## Screening sheets that contain molybdenum by minimum direct gap

Which of 13 sheets that contain molybdenum has a minimum direct gap of 1.119 eV, within 0.030 eV? The minimum direct gap is calculated for one candidate at a time with PBE+D3(BJ) in GPAW 26.7.0. The candidates and their mean nearest-neighbour distances from earlier calculations are listed in the table.

```
candidate	form	mean nearest-neighbour distance (Å)
MoS2	single layer	2.403
Mo3SeS5	single layer	2.415
ZrMo2O8	single layer	1.782
MoSeS	parallel, Se over a hollow	2.446
WMoTe2Se2	2 layers	2.611
WMo3Se7S	2 layers	2.496
MoTe4Br	single layer	2.772
MoTe2	turned 180°, Te over Mo	2.712
W2MoSe2S4	single layer	2.432
WMoSe4	4 layers	2.530
Mo2TeSe2S	single layer	2.493
WMo3Se4S4	single layer	2.446
Mo2Se3S	single layer	2.465
```

Among sheets that contain molybdenum, those with a larger mean nearest-neighbour distance mostly have a smaller minimum direct gap. Earlier results show this. The search uses it.

1. The first calculation, for ZrMo2O8, gives 3.362 eV.
2. The result is above the target, so a crystal with a larger mean nearest-neighbour distance comes next. This is WMoTe2Se2, with 2.611 Å. Its result is 1.161 eV.
3. A straight line through the last two results reaches the target at a mean nearest-neighbour distance near 2.627 Å. The closest candidate still left is MoTe2 (2.712 Å), which gives 1.146 eV.

This crystal matches the target. The search ends after three runs.